**Selection from crystals that contain indium by maximum zone-centre phonon frequency without LO shift**

Using GPAW with PBE, the maximum zone-centre phonon frequency without LO shift was computed candidate by candidate to find which of 14 crystals that contain indium comes to 353.14 cm⁻¹ within 8.00 cm⁻¹.

Earlier calculations provide the mean nearest-neighbour distance of each candidate, as given in the table below.

```
candidate           mean nearest-neighbour distance (Å)
InAs (zinc blende)                               2.6730
GaInAs2 (P3m1)                                   2.5593
InAuSb2 (P3m1)                                   2.7422
InF3 (ReO3 type)                                 2.0901
In4As3P (P-43m)                                  2.6254
Al3InAs4 (P-4m2)                                 2.5102
InAlSb2 (R3m)                                    2.7321
AlInS3 (R3c)                                     2.4449
Ga2InAs3 (Imm2)                                  2.5228
InSe (rock salt)                                 2.9552
GaInBiAs (R3m)                                   2.6181
AlGaInAs3 (Imm2)                                 2.5252
AlInBiP (Pmm2)                                   2.5776
AlIn2SbAs2 (Imm2)                                2.6314
```

For crystals that contain indium, earlier results indicate that the maximum zone-centre phonon frequency without LO shift is mostly lower where the mean nearest-neighbour distance is larger. This relation was used to choose candidates. For GaInBiAs, the first candidate, the result is 225.65 cm⁻¹. Since the value falls short, a candidate with a smaller mean nearest-neighbour distance comes next. That is AlInS3 (2.4449 Å), which gives 350.65 cm⁻¹. The search thus ends with this crystal, which meets the target within the tolerance.